## Search for the pressure that gives MgPbS2 (P3m1) the wanted density

At which pressure does the density of MgPbS2 (P3m1) reach 4.721 g/cm³, within 0.040 g/cm³? This was determined with PET-MAD-S 1.6 calculations in UPET. Runs are restricted to 0, 2, 4 and 8 GPa.

The first run, at 0 GPa, gives 4.340 g/cm³.

It is known that pressure raises the density. With the current value too low, 4 GPa is chosen next and yields 4.718 g/cm³. Since this is within the tolerance, no further runs are needed, and the search is complete after two runs.